## Screening crystals of space group P4/nmm that contain copper by density of states near the Fermi level

The aim is to find, among 9 crystals of space group P4/nmm that contain copper, one whose density of states near the Fermi level is 0.36 states/eV per atom within 0.01 states/eV per atom. Candidates are done one at a time, with r2SCAN+SOC in the unnamed plane-wave code. The table below gives the volume per atom of each candidate, taken from earlier calculations.

| candidate | volume per atom (Å³) |
|---|---|
| ThCu2Ge2 | 17.6 |
| Cu2Sb | 16.2 |
| Cu2Sn | 15.7 |
| InCu2 | 15.5 |
| ThCu2Pb2 | 22.1 |
| ThCu2Si2 | 16.5 |
| Cu2Ag | 14.0 |
| ThCu2Sn2 | 20.8 |
| AlCu2 | 13.3 |

Earlier results on crystals of space group P4/nmm that contain copper give a trend. Where the volume per atom is larger, the density of states near the Fermi level is mostly lower. The choice of candidate follows it. The first candidate is Cu2Sn. Its density of states near the Fermi level comes out at 0.31 states/eV per atom. Since this falls short of the target, the search moves to a smaller volume per atom. AlCu2 has 13.3 Å³ and gives 0.36 states/eV per atom. This is the crystal that was sought. The search ends.